Searching crystals of space group P3m1 for a chosen elastic constant C13

We have 11 crystals of space group P3m1 and want one with an elastic constant C13 of 42.0 GPa, within 1.0 GPa. The elastic constant C13 is calculated for one candidate at a time, with PBEsol using VASP.

For each candidate, the volume per atom is known from earlier calculations:

```
candidate   volume per atom (Å³)
AlGa2P3                     20.2
Zn3HgTe2S2                  25.1
Al2BSbP2                    19.8
AlIn2Sb2P                   29.6
LaYSe3                      27.3
AlIn3SbAs3                  28.4
B3BiSbAs                    17.2
MgSnN2                      14.0
Mg4SiSnO8                   11.3
Hg4TeS3                     27.7
ZnCdSe2                     25.2
```

Earlier results for crystals of space group P3m1 show that those with a larger volume per atom mostly have a lower elastic constant C13, and this guides the choice of candidates. We begin with AlIn2Sb2P. Its elastic constant C13 comes out as 30.8 GPa. That is too low, so the next candidate should have a smaller volume per atom: Zn3HgTe2S2, at 25.1 Å³. It gives 35.8 GPa. Joining the last two results with a straight line points to a volume per atom near 19.5 Å³. The closest remaining candidate is Al2BSbP2, at 19.8 Å³, which yields 43.4 GPa. A linear estimate from the two most recent results suggests a volume per atom of roughly 20.8 Å³. The closest candidate left is AlGa2P3, at 20.2 Å³, which yields 42.3 GPa. With this result the search ends: this crystal is the one that was looked for.